It was to be determined which of 10 crystals that contain germanium has an effective electron mass of 0.17 mₑ within 0.03 mₑ. Candidates were calculated one after the other using SIESTA at the PBE level.

The candidates are listed below together with their band gap, taken from earlier calculations.

| candidate | structure | band gap (eV) |
|---|---|---|
| ZrTiGe2O6 | Fm-3m | 1.589 |
| ZrSiGeSnO8 | P-1 | 1.738 |
| ZrGe2O6 | C222 | 3.727 |
| ZrSiGeO6 | P2 | 4.309 |
| Ge2SnN4 | Pm | 0.661 |
| Li2Ge2O5 | Ccc2 | 2.929 |
| SiGeSn2O8 | I-4 | 0.862 |
| GeO2 | I4/mmm | 2.437 |
| HfSiGeO6 | P2 | 4.192 |
| Ge2SiN4 | Pm | 2.348 |

Among crystals that contain germanium, a larger band gap has mostly been found together with a larger effective electron mass in earlier results. The choice of the next candidate is guided by this.

A first calculation for Li2Ge2O5 gave 0.52 mₑ. A result above the target was obtained, so ZrSiGeSnO8 was selected, having a smaller band gap of 1.738 eV. The calculation gave 0.29 mₑ. A linear estimate from the last two results placed the target at a band gap of about 1.117 eV. The nearest candidate left was SiGeSn2O8 (0.862 eV), which gave 0.16 mₑ. This crystal meets the tolerance and is recorded as the result of the search, which required three runs.